**Worked example: searching crystals that contain antimony for a target elastic constant C11**

The task: among 11 crystals that contain antimony, find one with an elastic constant C11 of 76.68 GPa, give or take 7.00 GPa. Each candidate is calculated separately with MACE-MPA-0, using MACE.

For each candidate, the mean nearest-neighbour distance is known from earlier calculations and is shown in the table.

| candidate | structure | mean nearest-neighbour distance (Å) |
|---|---|---|
| Ga4InSb4P | I-4 | 2.5624 |
| SbBrO2 | P4/mmm | 2.1488 |
| NbCdSb2 | P3m1 | 2.7895 |
| GaB3Sb4 | P-43m | 2.3590 |
| Fe3Cu3Sb2 | P-4m2 | 2.6778 |
| Cs2AgSbI6 | P4/mmm | 3.2333 |
| Co6PbSb | P4/mmm | 2.6137 |
| CaZn2SbAs | P3m1 | 2.7170 |
| Pt4SbAs7 | R3 | 2.4946 |
| Ba2VSbO6 | P4/mmm | 2.1869 |
| TiMnSb2 | P-3m1 | 2.7393 |

For crystals that contain antimony, earlier results show the mean nearest-neighbour distance and the elastic constant C11 mostly moving in opposite directions, so a larger mean nearest-neighbour distance suggests a lower elastic constant C11. That guides our choice. We start with GaB3Sb4, which gives 126.19 GPa. Since the result exceeds the target, the next candidate has a larger mean nearest-neighbour distance. This is Ga4InSb4P (2.5624 Å), which gives 77.63 GPa. That meets the target: Ga4InSb4P gives 77.63 GPa, close enough to 76.68 GPa. The search took two runs.